Searching crystals of space group P2_1 that contain sulfur for a target lattice parameter a

We search 11 crystals of space group P2_1 that contain sulfur for one with a lattice parameter a of 6.89 Å, within 0.05 Å, and calculate each candidate in turn with PET-MAD-S 1.6 in UPET.

Below, each candidate comes with its known mean atomic mass.

| candidate | mean atomic mass (u) |
|---|---|
| Ir2SbAsS2 | 108 |
| KAgGeS3 | 53 |
| NaAgGeS3 | 50 |
| Ru2Sb2TeS | 101 |
| Hf2S3O | 78 |
| Zr2Se3S | 75 |
| LiAgGeS3 | 47 |
| In4TeS3 | 85 |
| Na5InSe2S2 | 45 |
| Ru2PS2Br | 63 |
| Co2SbAsS2 | 63 |

For crystals of space group P2_1 that contain sulfur, earlier results link a higher mean atomic mass to a smaller lattice parameter a in most cases, and we pick candidates accordingly.

We begin with Ru2Sb2TeS and obtain a lattice parameter a of 6.45 Å.

We need a higher result, so we take In4TeS3, with a lower mean atomic mass of 85 u. The calculation gives 6.35 Å.

The result for In4TeS3 runs against the rule of thumb, so other factors besides the mean atomic mass play a part. Since the value is too low, we try Ru2PS2Br, which has a lower mean atomic mass (63 u). It gives 5.80 Å.

Contrary to the rule of thumb, the value for Ru2PS2Br lies further off, so the mean atomic mass is not the whole story. We need a higher result, so we take Na5InSe2S2, with a lower mean atomic mass of 45 u. The calculation gives 6.86 Å.

The search therefore ends with this crystal as the one we are looking for.